We want a crystal with a minimum direct gap of 0.71 eV, give or take 0.10 eV, from a set of 9 crystals of three elements. Each candidate gets its own WC calculation in GPAW 26.7.0. Earlier calculations give the mean nearest-neighbour distance for each candidate:

| candidate | structure | mean nearest-neighbour distance (Å) |
|---|---|---|
| Ga3AsP2 | P3m1 | 2.3867 |
| LuGaO3 | cubic perovskite | 2.0659 |
| RbBiS2 | R-3m | 2.9515 |
| BaHgTe2 | R-3m | 3.1838 |
| CaZrO3 | cubic perovskite | 2.2149 |
| NbRhSi | half-Heusler | 2.5368 |
| Al2InSb3 | P3m1 | 2.6810 |
| Al4As3P | Amm2 | 2.4179 |
| SiPb6O8 | F-43m | 2.0043 |

Among crystals of three elements, a larger mean nearest-neighbour distance has mostly gone with a smaller minimum direct gap in earlier results. That guides the choice here.

1. We start with SiPb6O8 and get 2.30 eV.
2. The result is too high. We move to NbRhSi, whose mean nearest-neighbour distance is larger at 2.5368 Å, and get 0.78 eV.

That matches 0.71 eV within the tolerance, so this is our crystal.